# Matching a wanted mean nearest-neighbour distance among crystals that contain indium

Here the aim is to find, among 12 crystals that contain indium, one with a mean nearest-neighbour distance of 2.44 Å, within 0.02 Å. The calculations use PBEsol in the unnamed code and cover one candidate at a time. The mean atomic mass is already known for all candidates. It is given in the table below.

| candidate | structure | mean atomic mass (u) |
|---|---|---|
| In3Ni2Cu | Cmmm | 87.57 |
| In6S7 | P2_1/m | 70.26 |
| In2FeF4 | I4/mmm | 51.64 |
| GaInSb2 | P-4m2 | 107.02 |
| In4Ni | Ccce | 103.59 |
| InWO3 | cubic perovskite | 69.33 |
| GaInAsP | Pmc2_1 | 72.61 |
| InCuSe2 | Ima2 | 84.08 |
| La2InFeO6 | R-3 | 54.45 |
| Zn2InCuS4 | I-42m | 54.67 |
| ScIn3N4 | P3m1 | 55.68 |
| In3Au2 | P-3m1 | 147.68 |

For crystals that contain indium, a higher mean atomic mass mostly goes with a larger mean nearest-neighbour distance. The search uses this as a guide.

1. In2FeF4 is the first candidate. Its mean nearest-neighbour distance is 2.24 Å.
2. The result is too low. The next candidate is GaInAsP, with a higher mean atomic mass of 72.61 u. It gives 2.43 Å.

This crystal is the one sought. The search took two runs.